# Si5PbN8 (R-3m): setting the band gap through the choice of biaxial strain in the (0001) plane

The aim was a band gap of 2.095 eV for Si5PbN8 (R-3m), to within 0.020 eV, by adjusting the biaxial strain in the (0001) plane. The calculations used HSE06@PBE in GPAW 26.7.0. The crystal structures had been relaxed with PBEsol before these calculations. Runs are possible at 0, +1.5, +3 and +4.5 % and at no other settings.

At 0 %, the calculation gives 2.220 eV. With the first run at the end of the available range giving a value that is too high, all remaining settings lie on one side of it. Of these, +1.5 % is tried next and gives 2.146 eV. Linearly, the target would be reached at about +2.5 %. The nearest setting available is +3 %, and it yields 2.037 eV. Between +1.5 % and +3 %, two adjacent settings, the result passes the target of 2.095 eV, but neither lies within the tolerance. The search therefore concludes without a match. The nearest result is that of +1.5 %, at 2.146 eV, and a straight line between the two results suggests the target would be reached at approximately +2.2 %.

Below is a summary of every run mentioned above, listed in the order in which it was made.

```
strain (%),band gap (eV)
0,2.220
1.5,2.146
3,2.037
```